### Searching point defects in crystals that contain scandium for a target defect formation energy

Target: a defect formation energy of 7.82 eV, within 0.30 eV. Candidates: 11 point defects in crystals that contain scandium. I calculate them one by one with LDA, in the unnamed plane-wave code. Earlier calculations give the outward shift of the neighbours of each candidate:

```
candidate        crystal structure                                                                              defect  mean outward shift of neighbours (Å)
MgSc4Al2Cd                    R-3m                                                 Sc-on-Cd antisite, cell of 32 atoms                                  0.04
Y2ScAlN4                      R-3m                                                 Al-on-Sc antisite, cell of 32 atoms                                 -0.04
Sc3AlN4                       Cmmm                                                        Al vacancy, cell of 31 atoms                                  0.19
Sc3Al3GaIn4BN12                 P3                                           N vacancy (site 1 of 8), cell of 23 atoms                                  0.50
ScZnInO4                       R3m                                                 Zn-on-In antisite, cell of 28 atoms                                 -0.04
ScGa2N3                       P3m1                                          Ga vacancy (site 2 of 4), cell of 47 atoms                                  0.23
Sc4Co7Ge6                    Im-3m                                                        Ge vacancy, cell of 33 atoms                                  0.02
ScAlGaInO6                      R3                                                 Al-on-Sc antisite, cell of 40 atoms                                 -0.12
ScAlN2                        P3m1                                                        Sc vacancy, cell of 35 atoms                                  0.00
Sc2InN3                      P-3m1  N vacancy (next to 6 Sc), +3% biaxial strain in the (0001) plane, cell of 23 atoms                                  0.08
Sc3InN4                      Pm-3m                                                        In vacancy, cell of 31 atoms                                  0.07
```

My choice follows earlier results for point defects in crystals that contain scandium, in which the defect formation energy is mostly higher where the outward shift of the neighbours is larger. Starting with the Al-on-Sc antisite in Y2ScAlN4: 2.56 eV. That is below the target. Next is the Ga vacancy in ScGa2N3, with a larger outward shift of the neighbours of 0.23 Å. Result: 7.66 eV. This is the crystal I was looking for.